Calculations with PBEsol in VASP were run on one candidate at a time to find which of 10 films with (110) faces had a surface energy of 2.11 J/m², within 0.09 J/m². For each candidate, mean nearest-neighbour distance was available from earlier calculations and is shown here.

```
candidate,crystal structure,film,mean nearest-neighbour distance (Å)
CsI(110),CsCl type,9.6 Å,3.87
SnSb(110),P4/mmm,8.7 Å,2.90
LiBi(110),P4/mmm,9.4 Å,3.03
V2Zn2O7(110),C2/m,10.1 Å,1.77
V2N(110),I4_1/amd,7.0 Å,1.90
CoMoSi(110),half-Heusler,7.8 Å,2.30
ZnRu2Si(110),P4/mmm,8.2 Å,2.49
FeNiB(110),Fmmm,7.1 Å,2.03
NbAlNi2(110),Heusler,6.3 Å,2.49
NbAs2(110),I4/mmm,12.0 Å,2.65
```

Among films with (110) faces, a larger mean nearest-neighbour distance had mostly gone with a lower surface energy in earlier results, and the choice was guided by this. The search began with LiBi(110), whose surface energy came out as 0.50 J/m². Since the last result fell short of the target, FeNiB(110) was tried next, as its mean nearest-neighbour distance of 2.03 Å was smaller. It gave 2.76 J/m². A straight line through the last two results gave about 2.32 Å for the mean nearest-neighbour distance at the target. The candidate left closest to this was CoMoSi(110), at 2.30 Å, and it gave 2.11 J/m². Its result lay close enough to the target of 2.11 J/m², so this was the crystal that was looked for.